Finding the thickness of a film with (001) faces that gives ZrGe2 (Cmcm) a target mean nearest-neighbour distance

We look for the thickness of a film with (001) faces at which ZrGe2 (Cmcm) has a mean nearest-neighbour distance of 2.639 Å, within 0.001 Å, and run PET-MAD-S 1.6 calculations in UPET 0.3.1 to find it. For this question, the data set offers runs at 3.8, 5.7, 7.5 and 9.4 Å and nowhere else.

At 9.4 Å, the first calculation yields 2.641 Å. A value that is too high at the outermost setting leaves only one direction open. The search therefore tries 5.7 Å next and obtains 2.616 Å. With the target between the values at 5.7 Å and 9.4 Å, we try 7.5 Å next. It gives 2.639 Å. The target, 2.639 Å, is reached within the tolerance, and the search stops.